Screening crystals that contain oxygen for a target volume per atom

This section follows a search through 9 crystals that contain oxygen for a volume per atom of 13.7 Å³, with a tolerance of 0.3 Å³, where each candidate was calculated in turn with PBEsol in VASP 6.6.1.

Each candidate's mean atomic mass, available before the search, appears in the table below.

\begin{tabular}{lrr}
\hline
candidate & structure & mean atomic mass (u) \\
\hline
ScAl3Cu2O8 & R-3m & 27 \\
Li3SbO3 & I-43m & 27 \\
RbLaSn2O6 & P4/mmm & 56 \\
LaYTaNbO8 & P2 & 52 \\
SrHf2PbO6 & P4/nbm & 75 \\
TaAlO4 & I4\_1md & 45 \\
La2O3 & R-3c & 65 \\
TaBiSe2O2 & Pm & 97 \\
NaLiTa3MnO8 & R3m & 54 \\
\hline
\end{tabular}

Since earlier results for crystals that contain oxygen mostly pair a higher mean atomic mass with a larger volume per atom, candidates were chosen with this in mind.

The first candidate is LaYTaNbO8, whose volume per atom comes out as 12.8 Å³. Since the result lies below the target, the next candidate has a higher mean atomic mass. It is RbLaSn2O6, at 56 u, and it gives 13.6 Å³. This is the crystal the search was looking for, so no further candidates were examined.